**Tuning the mean nearest-neighbour distance of PbO2 (rutile) through the share of Pb replaced by Hf**

The aim is to find the share of Pb replaced by Hf at which the mean nearest-neighbour distance of PbO2 (rutile) equals 2.0950 Å to within 0.0030 Å. I use PBEsol0 calculations carried out with the unnamed code. I could only run calculations at 0, 25, 50, 75 and 100 %, so the answer is restricted to these settings.

My first run, at 50 %, gives 2.0846 Å. The value lies below the target. With only one point I cannot tell the direction, so I try 0 % next and obtain 2.1385 Å. The target lies between the results at 0 % and 50 %, so I run at 25 % next. This gives 2.0961 Å. This matches the target of 2.0950 Å within the tolerance, so I stopped the search after three runs. An interpolation between the runs places exactly 2.0950 Å near 27.4 %.